# Finding the thickness of a film with (100) faces at which YSc2InN4 (I4/mmm) reaches a target band gap

The aim is the thickness of a film with (100) faces that brings the band gap of YSc2InN4 (I4/mmm) to 0.91 eV, within 0.01 eV. Calculations with PBEsol in Quantum ESPRESSO 7.5 answer this. The accessible settings are limited to 4.6, 7, 9.3 and 11.6 Å.

We start at 7 Å, which gives 0.96 eV.

The value is too high. Since a single run gives no direction, a second run follows at 11.6 Å, giving 0.91 eV.

This lies within tolerance, so the search stops after two runs.